### Setting the effective hole mass of Y2SeO2 (P-3m1) by varying the strain along [0001] under uniaxial stress

The target is an effective hole mass of 0.703 mₑ for Y2SeO2 (P-3m1), with a tolerance of 0.004 mₑ. The setting to be varied is the strain along [0001] under uniaxial stress. All runs use PBE in VASP. Calculations are available only at the following settings: -2, -1, 0, +1 and +2 %.

At 0 %, the starting point, the value is 0.658 mₑ. The result lies too low. A single run cannot tell us the direction. A second run at −1 % gives 0.679 mₑ. A straight line through the last two runs reaches the target at about −2.1 %. The nearest available setting is −2 %. It gives 0.705 mₑ. The result is close enough to 0.703 mₑ. The search is complete after three runs.